Finding the share of Ga replaced by Al that gives Ga3InO6 (R3) a chosen band gap

At what share of Ga replaced by Al does the band gap of Ga3InO6 (R3) come to 2.878 eV, give or take 0.090 eV? This search answers the question with PBE+D3(BJ) calculations run in CP2K. The atomic positions and cell shapes had already been relaxed with PBEsol, not with the method used for these calculations. Runs are available at 0, 33.3, 66.7 and 100 % and at no other settings.

At 33.3 %, the starting point, the calculation yields 2.629 eV. The value lies below the target. One point does not show the direction of change, so we try 100 % next and get 3.695 eV.

Since the results at 33.3 % and 100 % bracket the target, we try 66.7 %, which lies between the two, and get 3.091 eV. The search ends without a match. The target of 2.878 eV falls between the results of 33.3 % and 66.7 %, which are adjacent among the available settings, yet neither comes within the tolerance. Of the two, 66.7 % is closer, at 3.091 eV, and linear interpolation puts the target near 51 %.

For reference, the runs are listed below in the order in which they were made.

| share replaced (%) | band gap (eV) |
|---|---|
| 33.3 | 2.629 |
| 100 | 3.695 |
| 66.7 | 3.091 |